For FeNiB (Fmmm), the question was at which biaxial strain in the (100) plane its volume per atom would equal 8.576 Å³, to within 0.006 Å³. Runs with PBEsol in Quantum ESPRESSO were made to answer it. Only the settings -1.5, -1, -0.5 and 0 % were available for the runs.

The first run, at -1 %, gave 8.492 Å³. Because stretching a crystal usually gives it more volume, and the value obtained so far was too low, the appropriate next setting was -0.5 %. It gave 8.537 Å³. A straight line through the last two runs reached the target at about -0.07 %. The nearest available setting was 0 %, which gave 8.579 Å³. Since this fell within the tolerance, the search stopped after three runs.